My aim was a crystal with a minimum direct gap of 3.47 eV, within 0.10 eV, chosen from 12 crystals of four elements. I calculated each candidate's minimum direct gap in turn with r2SCAN in the unnamed plane-wave code. For each candidate, the volume per atom is known from earlier calculations. Here are the values.

```
candidate    structure  volume per atom (Å³)
HfTiZn2O6           R3                 10.85
Zr2HfTiO8        P-4m2                 10.89
La2Mn2Se2O3     I4/mmm                 17.97
TiSi2Ge3N8          Pm                 11.92
PaBa2YO6         Fm-3m                 17.03
GaInAg2S4          I-4                 23.04
YAl6GaO12           P1                 10.33
Ba2YNbO6        P4/mmm                 15.29
AlIn2BN4            Cm                 11.51
AlGaAg2Se4         I-4                 24.74
Ba3CaNb2O9       P-3m1                 14.74
In2CdSiO6          R-3                 11.36
```

Among crystals of four elements, earlier results suggest that a larger volume per atom mostly goes with a smaller minimum direct gap. That gave me a way to choose.

The first candidate is GaInAg2S4, and its minimum direct gap comes out as 1.17 eV.

That is too low, so next comes a crystal with a smaller volume per atom: Ba3CaNb2O9, with 14.74 Å³. It gives 3.44 eV.

So this is the crystal the search was meant to find.